The aim is a band gap of 3.14 eV for Ba2TiSnO6 (Fm-3m), within 0.01 eV, and the setting to vary is the biaxial strain in the (001) plane. Each run is a PBEsol calculation in FLEUR. I can only run the calculation at -2.25, -1.5, -0.75 and 0 %, so I will restrict the search to these settings.

The first run, at 0 %, gives 3.00 eV.

Since the first run sat at the edge of the range and fell short, I can only move in one direction. I take −0.75 % and obtain 3.08 eV.

If the value changed linearly, the target would be reached at about −1.31 %. The closest available setting is −1.5 %. It gives 3.12 eV.

The value moved towards the target without reaching it, so I go further, to −2.25 %. It gives 3.14 eV.

This is close enough to the target of 3.14 eV, and the search ends after four runs.

Here I summarise all of the runs above, keeping the order in which I made them.

| strain (%) | band gap (eV) |
|---|---|
| 0 | 3.00 |
| −0.75 | 3.08 |
| −1.5 | 3.12 |
| −2.25 | 3.14 |